## Target lattice parameter c for WSnO5 (Cm): a search over the share of Sn replaced by Ge

At which share of Sn replaced by Ge does the lattice parameter c of WSnO5 (Cm) come to 6.9401 Å, within 0.0200 Å? I answered this with calculations using SevenNet-l3i5 in SevenNet 0.13.0. Only 0, 33.3, 66.7 and 100 % can be used as settings.

Starting at 0 %, I obtain 7.2396 Å.

First run: an extreme setting, and the value is too high. There is nothing further out in that direction, so the search moves the other way. 66.7 % gives 6.9433 Å. This falls within the tolerance, which ends the search after two runs.